Data on CoPSe3 (R-3): pressure and the resulting lattice parameter c

This section records a search for the pressure that brings the lattice parameter c of CoPSe3 (R-3) to 16.6229 Å, with a tolerance of 0.1000 Å. All runs use rev-vdW-DF2 in VASP 6.6.1. Calculations are available only at the following settings: 0, 2, 4 and 8 GPa.

The search begins at 0 GPa, which gives 17.6170 Å. It is known that pressure usually shortens the lattice parameters. With the current value too high, the next run therefore uses 4 GPa and returns 16.2689 Å. The target is enclosed by the runs at 0 GPa and 4 GPa, so the search moves to 2 GPa. This gives 16.8231 Å. Between the adjacent settings 2 GPa and 4 GPa the result passes through the target of 16.6229 Å, but neither value is within the tolerance, so no setting is found. Of the two, 2 GPa comes closest, at 16.8231 Å. By linear interpolation the target corresponds to approximately 2.7 GPa.